To find the share of Nb replaced by Ta that brings the lattice parameter a of Nb3Sb (Pm-3n) to 5.3422 Å (within 0.0020 Å), a series of LAK calculations was run in VASP. Only the following settings can be checked: 0, 33.3, 66.7, 83.3 and 100 %.

First, at 0 %: 5.3752 Å.

Run one was made at the end of the range and returned too high a value. That leaves settings on one side only. 33.3 % comes next and gives 5.3616 Å.

From the last two points, a linear estimate places the target at about 81 %. The run at 83.3 %, the closest setting, returns 5.3423 Å.

This lies within tolerance of the target of 5.3422 Å, and the search ends after three runs.